Which of 11 films with (001) faces has a surface energy of 0.53 J/m², within 0.09 J/m²? I calculate the surface energy with PBEsol in VASP, one candidate at a time.

For each candidate, the mean nearest-neighbour distance is available from earlier calculations:

```
candidate       crystal structure    film  mean nearest-neighbour distance (Å)
LuBi(001)               rock salt  15.3 Å                                 3.03
AgAu6(001)                   C2/m  12.7 Å                                 2.79
Pt2Mo(001)                   Immm   4.1 Å                                 2.72
Ni3Se4(001)                  C2/m  10.5 Å                                 2.30
CsCl(001)               rock salt   6.9 Å                                 3.37
Y2O3(001)                 P-42_1c   5.9 Å                                 2.06
Cu2AuSn(001)                 Cmcm   6.6 Å                                 2.68
SiO2(001)                  rutile   4.0 Å                                 1.66
SrIn2Pt(001)                 Cmcm   3.9 Å                                 2.82
ZrNi4As2(001)            P4_2/mnm   5.6 Å                                 2.36
Ni3Ag2Sn2(001)               C2/m  14.9 Å                                 2.52
```

For films with (001) faces, a larger mean nearest-neighbour distance has mostly gone with a lower surface energy in earlier results, and this guided my choice.

1. AgAu6(001) comes first, and its surface energy is 1.23 J/m².
2. Since the value is above the target, I choose LuBi(001), whose mean nearest-neighbour distance is larger at 3.03 Å. Its result is 0.59 J/m².

This is the crystal I was looking for.